At what strain along [001] under uniaxial stress does YAlO3 (Imma) have a mean nearest-neighbour distance of 1.9594 Å, within 0.0007 Å? PBEsol runs in VASP 6.6.1 are used to find out. The available settings are -0.75, 0, +0.75 and +1.5 %, and nothing in between can be run.

Starting at 0 % yields 1.9546 Å.

The value so far is too low. Since stretching a crystal usually moves its atoms apart, the next setting is +1.5 %. It gives 1.9640 Å.

By a linear estimate, the target lies near +0.77 %. The next run uses the nearest setting, +0.75 %, and returns 1.9592 Å.

That is within the tolerance of the target, so the search ends.